# Screening crystals of two elements for a target volume per atom

This search looks for a volume per atom of 26.9 Å³, within 0.8 Å³, among 15 crystals of two elements. Each candidate is calculated in turn, using PBE+rVV10 in VASP 6.6.1. For all candidates, the mean atomic mass is known in advance:

```
candidate             mean atomic mass (u)
PbTe (rock salt)                    167.40
BeTe (zinc blende)                   68.31
BN (R3m)                             12.41
MgO2 (Pa-3)                          18.77
HgS (zinc blende)                   116.33
AlCl (rock salt)                     31.22
ZnS (wurtzite)                       48.72
TaS2 (CdI2 type)                     81.69
Li2Se (antifluorite)                 30.95
CdS (wurtzite)                       72.23
GaSb (zinc blende)                   95.74
ZnCu (CsCl type)                     64.46
PtS2 (CdI2 type)                     86.40
GaAs (zinc blende)                   72.32
TmS (rock salt)                     100.50
```

For crystals of two elements, earlier results link the two properties. Those with a higher mean atomic mass mostly have a larger volume per atom. The next candidate is chosen on this basis.

We start with ZnS. It gives 19.9 Å³. The result is below the target. Next is PtS2, whose mean atomic mass is higher, at 86.40 u. It gives 19.1 Å³. The result for PtS2 moved away from the target, against the rule of thumb. So mean atomic mass is not all that counts. The search goes on. Since the result falls short, HgS is chosen for its higher mean atomic mass of 116.33 u. Result: 26.5 Å³. This crystal meets the target of 26.9 Å³. The search ends here.